This search looks through 11 crystals that contain scandium for a volume per atom of 16.65 Å³, within 0.40 Å³. I ran revTPSS calculations in VASP for one candidate after another. Below, each candidate is shown with its mean atomic mass, known in advance.

```
candidate  structure  mean atomic mass (u)
ScAl2         P6/mmm                    33
ScInO3           R32                    42
ScNbO4         P-4m2                    34
Y2Sc3AlN6         Cm                    35
MgScAg2      Heusler                    71
ScInB2S6         R-3                    37
Sc2CdS4       spinel                    47
YScB2S6          R-3                    35
ScInN2          P3m1                    47
Sc2AlN3       I4/mmm                    26
Sc3PbB         Pm-3m                    71
```

Earlier results for crystals that contain scandium link the two properties: a higher mean atomic mass mostly means a larger volume per atom. I pick the candidate accordingly.

I began with Sc2AlN3, whose volume per atom I calculated as 10.62 Å³. The result is below the target. Next came Sc2CdS4, with a higher mean atomic mass of 47 u, which gave 22.45 Å³. Linear estimate: mean atomic mass of about 37 u. Nearest remaining candidate: ScInB2S6, 37 u. Result: 19.45 Å³. From a straight line through the last two results, the target lies at a mean atomic mass of about 28 u. The run for ScAl2, the nearest remaining candidate at 33 u, gave 18.07 Å³. The search closes without a match. Judging by the guiding rule and what I have computed so far, the mean atomic mass of the wanted crystal should be between 26 u and 33 u. Among the candidates I have not yet tried, none lies in this window. The nearest value I obtained was ScAl2's, at 18.07 Å³.